The median optical transition energy of crystals of three elements and a search for a chosen value

We are looking for a crystal among 10 crystals of three elements whose median optical transition energy is 5.664 eV to within 0.400 eV. The median optical transition energy is calculated for one candidate after another, using r2SCAN+rVV10 in VASP 6.6.1.

Earlier calculations already give the minimum direct gap of each candidate, as listed in the following table.

```
candidate,minimum direct gap (eV)
KCdF3 (cubic perovskite),5.6
In2Ge2O5 (P-3m1),0.6
PdGeS3 (C2/m),1.7
SiC2N4 (Pn-3m),4.8
PdGeTe3 (C2/m),0.3
CaAg2S2 (P-3m1),1.2
PdGeO3 (C2/m),1.1
SnPb5O8 (P-1),3.0
CsCdF3 (cubic perovskite),5.3
NaCdF3 (cubic perovskite),5.2
```

To choose among the candidates, we relied on a trend seen in earlier results for crystals of three elements: a larger minimum direct gap mostly goes with a higher median optical transition energy.

1. Our first choice is NaCdF3, with a calculated median optical transition energy of 12.083 eV.
2. That is too high. The next candidate should have a smaller minimum direct gap, so we choose PdGeS3, with 1.7 eV, and obtain 4.676 eV.
3. Since we are below the target, we look for a larger minimum direct gap. For SnPb5O8 it is 3.0 eV, and the result is 5.617 eV.

So this is the crystal that was sought, and the search ends at this point.